The question is which strain along [010] under uniaxial stress gives AlGa3Sb4 (Amm2) a transverse strain of 0.254 %, allowing 0.050 %. It is settled by PET-MAD-S 1.6 calculations in UPET. Of all possible settings, only -2, -1, +1 and +2 % are covered by calculations.

A first calculation at -2 % returns 0.492 %. At this point the value is too high. From physics, a crystal that is stretched in one direction usually shrinks across it, so -1 % comes next, with a result of 0.243 %.

Here the result is close enough to 0.254 % to fall within the tolerance, which ends the search. By interpolation, the setting for exactly 0.254 % is about -1.04 %.